Which of 12 crystals of the WC type has a linear thermal expansion coefficient at 300 K of 4.5 ×10⁻⁶/K, within 0.3 ×10⁻⁶/K? The linear thermal expansion coefficient at 300 K is calculated for one candidate at a time with PBEsol in VASP. Known values of bulk modulus, from earlier calculations, are collected in the table below for all candidates.

| candidate | bulk modulus (GPa) |
|---|---|
| HfS | 168 |
| TaC | 311 |
| CuRu | 243 |
| CdPt | 167 |
| RuMo | 304 |
| TaP | 216 |
| WP | 259 |
| WSi | 232 |
| IrRu | 372 |
| ZrS | 154 |
| YTe | 66 |
| LiPd | 93 |

In earlier results for crystals of the WC type, those with a higher bulk modulus were mostly the ones with a smaller linear thermal expansion coefficient at 300 K. This is used to pick the next candidate. Starting with HfS, the calculation gives 6.6 ×10⁻⁶/K. Too high. Moving to a higher bulk modulus, the next choice is TaP (216 GPa), which yields 5.0 ×10⁻⁶/K. Linear estimate from the last two results: a bulk modulus of about 231 GPa. Nearest among those left is WSi with 232 GPa. Its result is 4.4 ×10⁻⁶/K. That is close enough to 4.5 ×10⁻⁶/K, so the search stops after three runs.